The question is at which pressure the mean nearest-neighbour distance of MgTiO3 (R-3) comes to 1.8871 Å, within 0.0010 Å. The runs use PBEsol in Quantum ESPRESSO 7.5. The available settings are 0, 3, 6 and 9 GPa. No other setting can be run.

Run 1 is at 0 GPa. It gives 1.9002 Å. The value so far is too high. Since pressure usually brings the atoms closer together, the next setting is 6 GPa. It gives 1.8866 Å. This lies within the tolerance. The search is complete after two runs. Interpolating between runs, the setting for exactly 1.8871 Å is about 5.78 GPa.